# Search over strain along [001] under uniaxial stress for a chosen density in GaIn (Aem2)

The aim is to find the strain along [001] under uniaxial stress at which the density of GaIn (Aem2) reaches 6.407 g/cm³, to within 0.005 g/cm³. The density is calculated with r2SCAN in VASP 6.6.1. Calculations are available only at the following settings: -1.2, 0, +1.2 and +2.4 %.

The first run, at 0 %, gives 6.377 g/cm³.

It is known that stretching a crystal usually lowers its density. With the current value too low, the next run therefore uses −1.2 % and returns 6.404 g/cm³.

This is within the tolerance, and the search ends after two runs.